This search runs through 12 crystals that contain germanium to find an effective electron mass of 0.720 mₑ, allowing 0.020 mₑ. Calculations with rVV10 in the unnamed code are done for one crystal at a time. The table lists the band gap of each candidate, taken from earlier calculations.

| candidate | band gap (eV) |
|---|---|
| GeF4 (C2/c) | 5.0 |
| Ga2GeSb2S7 (P3m1) | 0.4 |
| Ge4NClF4 (Cm) | 2.5 |
| HfTi2GeO8 (Pmm2) | 1.9 |
| Y3GeSbS7 (P3m1) | 1.1 |
| GeSnBr4 (P4/nmm) | 1.4 |
| Sc2Ge2Te5 (P-3m1) | 0.7 |
| In2Ge2O5 (P-3m1) | 0.3 |
| GeAs2Te2S2 (R3m) | 0.3 |
| HgGe2Br6 (P-3m1) | 1.7 |
| MgGe2Br6 (P-3m1) | 2.2 |
| Ge4PbTe4S (R3m) | 0.7 |

Among crystals that contain germanium, a larger band gap has mostly gone with a larger effective electron mass in earlier results. The choice of candidates follows this.

1. Starting with Ga2GeSb2S7, the result is 0.354 mₑ.
2. A value below the target calls for a larger band gap. The choice is Ge4NClF4, whose band gap is 2.5 eV, and its result is 0.598 mₑ.
3. To raise the value, a candidate with a larger band gap is taken: GeF4, at 5.0 eV. The result is 0.709 mₑ.

The search is complete. This crystal is the one that was looked for.